## Finding a crystal with a target band gap among crystals with the rock-salt structure

The aim is to find, among 10 crystals with the rock-salt structure, one with a band gap of 6.41 eV to within 0.30 eV. I compute the band gap for one candidate at a time using vdW-DF-cx in SIESTA. Each candidate's mean atomic mass is known in advance, as listed in the following table.

```
candidate  mean atomic mass (u)
KBr                       59.50
LiCl                      21.20
CsH                       66.96
LaSb                     130.34
KI                        83.00
KCl                       37.27
BaS                       84.70
RbCl                      60.46
LaP                       84.94
KF                        29.05
```

Since earlier results for crystals with the rock-salt structure mostly pair a higher mean atomic mass with a smaller band gap, I use the mean atomic mass to pick which candidate to try. The first candidate is LaSb, for which I obtain 0.00 eV. Too low. A crystal with a lower mean atomic mass comes next, namely KCl at 37.27 u, which gives 5.33 eV. With the result below the target, I move to LiCl, whose mean atomic mass of 21.20 u is lower. The calculation gives 6.58 eV. This crystal is the one sought, as its value is close enough to 6.41 eV to meet the tolerance.